Target: a lattice parameter a of 4.47 Å, within 0.02 Å, among 12 crystals of space group I-4m2 that contain arsenic. Candidates were calculated one by one with PBE+D3 in CP2K. Known values of the mean atomic mass for the candidates are as follows.

| candidate | mean atomic mass (u) |
|---|---|
| In2BAsP2 | 63 |
| AlGa2As2P | 58 |
| Al3SbAs2 | 59 |
| AlIn4As5 | 86 |
| Ga3As2N | 62 |
| Al3Ga4BiAs6 | 73 |
| AlGa2BiAs2 | 88 |
| Al3Ga4SbAs6 | 67 |
| In3SbAs2 | 103 |
| Al2GaAs2P | 51 |
| Al3Sb2As | 67 |
| Al3Ga4As6P | 60 |

Among earlier results for crystals of space group I-4m2 that contain arsenic, those with a higher mean atomic mass mostly have a larger lattice parameter a, which guides the choice here.

We began with AlGa2As2P, which gives 3.99 Å.

Too low. A higher mean atomic mass should help, so AlGa2BiAs2 (88 u) comes next, giving 4.21 Å.

Since the value falls short, we chose In3SbAs2, with a higher mean atomic mass of 103 u, and obtained 4.48 Å.

This is the crystal sought, so the search ends here.